**Screening elemental crystals for a given product of resistivity and mean free path**

Among 15 elemental crystals, one with a product of resistivity and mean free path of 8.116 ×10⁻¹⁶ Ω m² within 0.200 ×10⁻¹⁶ Ω m² is sought. Each candidate is calculated separately using SCAN in VASP.

Values of the volume per atom from earlier calculations are available for the candidates and are summarised below.

| candidate | structure | volume per atom (Å³) |
|---|---|---|
| Pt | fcc | 14.79 |
| Ca | fcc | 42.71 |
| W | bcc | 15.67 |
| Rh | fcc | 13.48 |
| Nb | bcc | 18.18 |
| Fe | hcp | 9.73 |
| Cr | bcc | 11.08 |
| Au | fcc | 17.08 |
| Mo | bcc | 15.60 |
| Ta | bcc | 17.51 |
| Al | fcc | 16.05 |
| Pb | fcc | 30.88 |
| Pd | fcc | 14.76 |
| Ag | fcc | 16.94 |
| V | bcc | 13.16 |

Earlier results for elemental crystals show that those with a larger volume per atom mostly have a larger product of resistivity and mean free path. This was used to guide the choice. For the first candidate, Ca, the result is 12.940 ×10⁻¹⁶ Ω m². Because the result is too high, Pb is calculated next, as its volume per atom of 30.88 Å³ is smaller. It gives 8.231 ×10⁻¹⁶ Ω m². Since the result agrees with 8.116 ×10⁻¹⁶ Ω m², this crystal is the one that was looked for.